We search 10 crystals that contain tin for one with a minimum direct gap of 2.567 eV, within 0.080 eV. Each candidate is calculated in turn with mBJ in VASP. Before these calculations, all structures had been relaxed with rev-vdW-DF2. The known mean atomic mass of each candidate is given in the following table.

```
candidate,structure,mean atomic mass (u)
CdSnO2,P2_1/m,65.78
GeSn3O4,C2/m,61.59
ZrPtSnSe6,R3,97.65
SnPbO2,P4mm,89.48
ZnSnO2,P4mm,54.02
ZnSnO2,P4/nmm,54.02
SnSe,Cmcm,98.84
GeSnS2,Pma2,63.86
GeSnO2,Cmc2_1,55.83
GeSnSe2,P4mm,87.32
```

Earlier results for crystals that contain tin show that those with a higher mean atomic mass mostly have a smaller minimum direct gap. This guides the choice of candidates.

First we calculate GeSnSe2 and obtain 0.598 eV. We need a higher value, so we choose ZnSnO2 (P4mm) with its lower mean atomic mass of 54.02 u. It gives 2.721 eV. From the last two results, a linear estimate suggests a mean atomic mass of about 56.44 u. We take GeSnO2 (Cmc2_1), the nearest remaining crystal at 55.83 u, and get 2.671 eV. Too high, so we pick a higher mean atomic mass. For GeSnS2, with 63.86 u, we get 1.010 eV. The result is below the target. Next is GeSn3O4, with a lower mean atomic mass of 61.59 u, which gives 1.182 eV. The search ends here without a match. Going by the results so far and the rule that guided the search, the crystal we want should have a mean atomic mass between 55.83 u and 61.59 u, but none of the candidates we have not yet tried falls in that range. The closest result was that of GeSnO2 (Cmc2_1), at 2.671 eV.